# Finding the biaxial strain in the (10-10) plane that gives GaInSb2 (P3m1) a wanted density

The question is which biaxial strain in the (10-10) plane gives GaInSb2 (P3m1) a density of 5.869 g/cm³, to within 0.010 g/cm³, and it is answered by LDA calculations in CP2K. Here the available settings are -3.6, -2.4, -1.2 and 0 %, and results exist for no others.

The search opens with a run at 0 %, which gives 5.780 g/cm³. As the value we have is too low, we use the fact that stretching a crystal usually lowers its density to decide where to go next. This points to -2.4 %, for which the calculation gives 5.957 g/cm³.

Drawing a straight line through the last two results, we expect the target near -1.2 %. We therefore run at -1.2 %, the closest available setting, and obtain 5.873 g/cm³. This is within the tolerance, so the search ends here after three runs.